Search of crystals that contain zirconium for a given density of states near the Fermi level

The 14 crystals that contain zirconium are searched for a density of states near the Fermi level of 0.592 states/eV per atom, within 0.030 states/eV per atom, by calculating one candidate at a time with RPBE in VASP 6.6.1. Before these calculations, each structure was relaxed with PBEsol.

Already known for all candidates is the mean atomic mass:

| candidate | structure | mean atomic mass (u) |
|---|---|---|
| ZrPtSi4 | Amm2 | 66.44 |
| Zr2Ti2MoC5 | R3m | 43.42 |
| ZrCuSiAs | P4/nmm | 64.44 |
| Zr3CN2 | P-3m1 | 52.28 |
| Zr3GaMo3Sn | R3 | 93.74 |
| Zr3Hf | P-6m2 | 113.04 |
| Zr3Co3SiGe2 | P-6 | 69.31 |
| ZrFe2 | cubic Laves | 67.64 |
| Zr2Si | I4/mcm | 70.18 |
| ZrTiN2 | Pmmn | 41.78 |
| ZrCu2P2 | P-3m1 | 56.05 |
| ZrInCdNi2 | Cmmm | 87.17 |
| ZrNiGe2 | Pmn2_1 | 73.79 |
| ZrTiS2 | P4mm | 50.80 |

The choice is guided by earlier results for crystals that contain zirconium: where the mean atomic mass is higher, the density of states near the Fermi level is mostly higher as well.

ZrTiN2 comes first and gives 0.380 states/eV per atom. This is too low, so a crystal with a higher mean atomic mass comes next: ZrCu2P2, with 56.05 u. It gives 0.140 states/eV per atom. With ZrCu2P2, the result moves away from the target despite its mean atomic mass. The search proceeds. Since the value is too low, the search moves to a higher mean atomic mass: ZrInCdNi2 (87.17 u), giving 0.599 states/eV per atom. This crystal meets the target 0.592 states/eV per atom within the tolerance and ends the search after three runs.